# Search over biaxial strain in the (100) plane for the strain normal to the plane of ZrCu (Cmcm)

Looking for the biaxial strain in the (100) plane that gives ZrCu (Cmcm) a strain normal to the plane of 4.971 % (within 0.400 %). Using PET-OMat-S in UPET 0.3.1. We can compute at -3, -1.5, +1.5 and +3 % and at no other settings.

Initial setting +3 %. Got −2.969 %. −1.5 % is next, because a crystal that is stretched in a plane usually gets thinner across it and the value so far is too low. It gives 2.326 %. From a straight line through the last two results: about −3.7 %. Nearest setting, −3 %, gives 5.116 %. This is within the tolerance of the target. The search ends.

Here are the runs in the order they were done.

```
strain (%)	normal strain (%)
3	-2.969
-1.5	2.326
-3	5.116
```